TaNbN2 (Imm2): density against biaxial strain in the (001) plane

The biaxial strain in the (001) plane giving TaNbN2 (Imm2) a density of 12.375 g/cm³ (within 0.050 g/cm³) is sought. Each run uses PBEsol in GPAW 26.7.0. Runs are available only at -3, -1.5, 0, +1.5 and +3 %.

Start at 0 %. Result: 11.787 g/cm³. Value so far is too low. Since stretching a crystal usually lowers its density, the next setting is −1.5 %, which gives 12.062 g/cm³. Estimate by straight line: −3.2 %. Next run at −3 %: 12.343 g/cm³. That meets the tolerance. No further runs needed.